Goal: a volume per atom of 20.614 Å³ for GeSnPb5C5 (Cm), within 0.040 Å³, by choice of biaxial strain in the (001) plane. The runs are done with PET-OMAD-S in UPET 0.3.1. The choice of settings is limited to 0, +1, +2 and +3 %.

At 0 %, the first calculation yields 19.722 Å³. It is known that stretching a crystal usually gives it more volume. The value so far is too low, so the next run uses +1 %, with a result of 20.005 Å³. The last two runs define a line that meets the target near +3.2 %. Running at +3 %, the nearest setting, gives 20.604 Å³. The deviation from the target of 20.614 Å³ is within the tolerance, so no further runs are needed.